# Screening point defects in crystals that contain oxygen for a prescribed change in volume per atom

Among 11 point defects in crystals that contain oxygen, one is to be found whose change in volume per atom equals 4.7 % within a tolerance of 0.2 %. The candidates are calculated one after another, with PBEsol in GPAW. For each candidate, the distance to the site's neighbours has been calculated previously. These values are collected in the table.

```
candidate  crystal structure                      defect  mean distance to neighbours (Å)
Mg3Zn4O7                  Cm                     14.3% N                             1.99
CaCd3O4               P4/mmm                    16.7% Sb                             2.37
GePbB2O6                 R-3  Zn-doped, cell of 40 atoms                             1.93
ZnAl4SnO8               C2/m                     12.5% N                             1.92
Zn2Co3O8              P6_3mc  Mg-doped, cell of 26 atoms                             1.93
ZrTi3O8                 C222  In-doped, cell of 36 atoms                             2.15
Ta2O5                   Pbam  Zr-doped, cell of 28 atoms                             2.02
Si3GeO8                 C2/m   F-doped, cell of 36 atoms                             1.96
HfO2                P4_2/mnm   N-doped, cell of 24 atoms                             2.14
Zn2CdO3                 P3m1  In-doped, cell of 36 atoms                             2.06
CdCO3                   R-3c                       25% B                             1.37
```

Earlier results for point defects in crystals that contain oxygen show that those with a larger distance to the site's neighbours mostly have a larger change in volume per atom. This is used to guide the choice of the next candidate.

Zn-doped GePbB2O6 is calculated first. The result is 1.8 %.

This is too low, so a crystal with a larger distance to the site's neighbours is taken next: In-doped ZrTi3O8, whose distance to the site's neighbours is 2.15 Å. It gives 2.6 %.

The value lies below the target. A candidate with a larger distance to the site's neighbours is therefore needed, and CaCd3O4 with 16.7% Sb, with 2.37 Å, is calculated, giving 4.7 %.

This result is within the tolerance of the target, so the search among the crystals is complete.